### Searching crystals of space group Amm2 for a target mean nearest-neighbour distance

Search among 14 crystals of space group Amm2 for a mean nearest-neighbour distance of 2.57 Å within 0.03 Å, calculating one candidate at a time with PBE in VASP.

The candidates, with mean atomic mass as already known:

```
candidate    mean atomic mass (u)
LaZrGa2Pb2                    131
RbHf2AlS5O                     65
Sc2Zr3Al3                      56
MgZn3TeS3                      56
Zn4SeS3                        55
AlIn3As4                       84
Al3InSbAs2P                    62
CsHf2AlS5O                     69
Si7Ge                          34
MgIn                           70
Al4P3N                         27
TaNb4W2Mo3                    121
Mg3ZnTeS3                      45
ZrHfSi4                        64
```

Among crystals of space group Amm2, a higher mean atomic mass has mostly gone with a larger mean nearest-neighbour distance in earlier results. The choice follows this.

Run 1 is Al4P3N, with mean nearest-neighbour distance at 2.16 Å. The result is too low, so CsHf2AlS5O follows, its mean atomic mass higher at 69 u. Result 2.32 Å. That is too low, so the next candidate has a higher mean atomic mass: AlIn3As4, with 84 u. It gives 2.58 Å. This is the crystal sought, found after three runs.